**Adjusting share of Cd replaced by Mg to reach a chosen mean nearest-neighbour distance for CdF2 (fluorite)**

Runs with PBEsol in VASP 6.6.1 are used to pin down the share of Cd replaced by Mg at which the mean nearest-neighbour distance of CdF2 (fluorite) equals 2.337 Å, to within 0.010 Å. Worth bearing in mind that runs are limited to 0, 25, 50, 75 and 100 %.

Starting at 100 %, the result is 2.132 Å. As the opening run used the end-most setting and the result was too low, the search can only go one way from here. 50 % gave 2.205 Å. Going the right way, though not yet far enough. At 0 % the result is 2.337 Å. That is near enough to 2.337 Å. Search finished after three runs.

For the record, every run described above, oldest first:

```
share replaced (%)  mean nearest-neighbour distance (Å)
100                                               2.132
50                                                2.205
0                                                 2.337
```